TiVO4 (Cmmm): matching a target distance to the site's neighbours through the share of O replaced by Cl

In this example we wanted to know at which share of O replaced by Cl the distance to the site's neighbours of TiVO4 (Cmmm) reached 2.4975 Å, within 0.0300 Å. We answered this with PET-OMat-S calculations in UPET. We could only run calculations at 0, 6.25, 12.5 and 25 %, so we limited the search to these settings.

Our first run was at 6.25 %. It gave 2.4096 Å. The result was too low. With only one point we could not know which way to go, so a second run at 0 % followed. It gave 1.9654 Å.

The change went against us, so we tried 25 % on the opposite side. It gave 2.5077 Å. The value lay within the tolerance, and the search was complete after three runs. By interpolating between the runs, we found that the value would be exactly 2.4975 Å at about 23.05 %.